I used LDA in SIESTA to find which of 9 crystals of space group P-6m2 reaches a maximum zone-centre phonon frequency without LO shift of 265 cm⁻¹. The tolerance was 30 cm⁻¹, and each run covered one candidate. I looked up the bulk modulus for each candidate in earlier calculations. The table below lists them.

```
candidate  bulk modulus (GPa)
BN                      156.7
GaTlTeSe                 31.0
BAs                      62.1
WPCl                     75.7
BSb                      54.2
BP                       72.7
Mg2Bi                    41.1
WSnSe4                   49.1
TaMoS4                   67.8
```

I went by a trend seen in earlier results for crystals of space group P-6m2. Those with a higher bulk modulus mostly have a higher maximum zone-centre phonon frequency without LO shift. I started with BP, which gives 998 cm⁻¹. Too high, so I picked GaTlTeSe, whose bulk modulus is lower at 31.0 GPa. Its result is 284 cm⁻¹. So this is the crystal that meets 265 cm⁻¹.